Which of these 12 elemental crystals has a linear thermal expansion coefficient at 300 K of 28.90 ×10⁻⁶/K, within 1.00 ×10⁻⁶/K? To find out, I calculate the linear thermal expansion coefficient at 300 K for one candidate at a time with r2SCAN in VASP.

Earlier calculations give the shear modulus for every candidate, as follows:

```
candidate  structure  shear modulus (GPa)
Ge          P4_32_12                55.04
Pd          P6_3/mmc                25.38
Ge          P4_2/mnm                38.18
Re               hcp               179.83
Ir              R-3m               184.40
Te            P3_121                11.37
Cu          P6_3/mmc                54.09
Rh          P6_3/mmc               142.76
Pb               fcc                11.54
Si              Cmcm                52.85
Cu              R-3m                57.68
Os               hcp               277.25
```

What helps here is that, for elemental crystals, earlier results show a higher shear modulus mostly going with a smaller linear thermal expansion coefficient at 300 K. I picked candidates on that basis.

I started with Re, which gave 5.84 ×10⁻⁶/K. Too low, so the search moved to a lower shear modulus. The next candidate, Te with 11.37 GPa, gave 29.07 ×10⁻⁶/K. Since that is close enough to 28.90 ×10⁻⁶/K, this crystal is the one the search was meant to find, and the search ends after two runs.